**Pressure needed for a chosen mean nearest-neighbour distance in Sn4Se3S5 (Cm)**

We look for the pressure at which Sn4Se3S5 (Cm) has a mean nearest-neighbour distance of 2.5946 Å, within 0.0010 Å. The runs use MACE-MPA-0+D3(BJ) in MACE. The search is limited to 0, 1, 2 and 4 GPa. Runs at other settings are not possible.

A first calculation at 1 GPa returns 2.6015 Å.

The current value is too high, and pressure usually brings the atoms closer together. We therefore try 2 GPa and get 2.5951 Å.

That is close enough to 2.5946 Å. The search stops after two runs.